Question: at what share of Te replaced by S is the volume per atom of ZnTe (zinc blende) equal to 22.491 Å³, within 0.500 Å³? Method: PBE calculations with VASP. The choice is limited to 0, 25, 50, 75 and 100 %, the only settings at which runs can be made.

The first run, at 0 %, gives 29.497 Å³. The first result, taken at an end of the range, was too high. That leaves settings on one side only, so we go on with 50 %, which yields 24.620 Å³.

Draw a straight line through the last two results: it hits the target near 72 %. The nearest setting we can use is 75 %, and it gives 22.351 Å³. That is close enough to 22.491 Å³, so we stop.